Finding the thickness of a hydrogen-capped film with (110) faces that gives SiGe (zinc blende) its target band gap

Task for SiGe (zinc blende): tune the thickness of a hydrogen-capped film with (110) faces until the band gap hits 2.020 eV, within 0.060 eV. All runs use HSE06 in VASP. Before these calculations, another method, PBE, relaxes the crystal structures. We can run the calculations only at 4, 5.9, 7.9 and 9.9 Å.

Starting point 4 Å. Result: 2.967 eV. At the extreme setting tried first, the value is too high, so only one direction is open. The next run takes 5.9 Å and returns 2.295 eV.

We continue in the same direction, to 7.9 Å, since the last step falls short. Result: 1.990 eV. The result falls within the tolerance, and the search ends.